At what biaxial strain in the (100) plane does Ba2YCu5S6 (C2/m) reach a band gap of 0.877 eV, to within 0.006 eV? Calculations with PBE in Quantum ESPRESSO answer this. Any answer must be taken from the settings that can actually be run, which are -1.5, -0.75, 0, +0.75 and +1.5 %.

A first calculation at +0.75 % yields 0.942 eV. That is too high, and a single run does not show which way to go, so a second run is made at 0 %. It gives 0.912 eV. The linear estimate based on the last two results is about -0.88 %, so the next run is at -0.75 %, the nearest available setting. It gives 0.880 eV. That is close enough to the target of 0.877 eV, and the search stops after three runs.